At which biaxial strain in the (001) plane does the mean nearest-neighbour distance of Hf2CoPtSi4 (Pm) come to 2.4431 Å, to within 0.0006 Å? This is answered here by LDA calculations using VASP. Calculations are available only at the settings 0, +1.5, +3 and +4.5 %.

A first calculation is made at +4.5 %, with the result 2.4481 Å. A value that is too high has been obtained up to this point. Given that stretching a crystal usually moves its atoms apart, the next run is made at +3 %. The result is 2.4477 Å.

The change was in the right direction but too small. A run further on, at +1.5 %, gives 2.4434 Å. Agreement with the target within the tolerance is reached, and the search is closed, three runs having been made.